Using UPET with PET-OMat-S, I searched for the share of S replaced by Te at which the lattice parameter c of Cu3SbS4 (I-42m) comes to 11.1324 Å, within 0.0700 Å. The runs are limited to the following settings: 0, 25, 50, 75 and 100 %.

First run at 50 %: 11.3873 Å.

The value is above the target, but one run says nothing about the slope. A second run at 100 % gives 12.1822 Å.

A linear estimate gives about 34 %. The closest available setting is 25 %, with 11.1149 Å.

Good enough. The search ends here, after three runs in total.